# Search over pressure for a set mean nearest-neighbour distance in Li5BiO (F-43m)

At what pressure does the mean nearest-neighbour distance of Li5BiO (F-43m) reach 2.076 Å, within 0.005 Å? Calculations with PBEsol in VASP 6.6.1 answer this. Calculations can be run at 0, 2, 4 and 8 GPa and at no other settings.

At 0 GPa, the first result is 2.134 Å. The value so far is too high. It is known that pressure usually brings the atoms closer together. The next setting is therefore 4 GPa. It gives 2.073 Å. The result meets the target within the tolerance. No further runs are needed.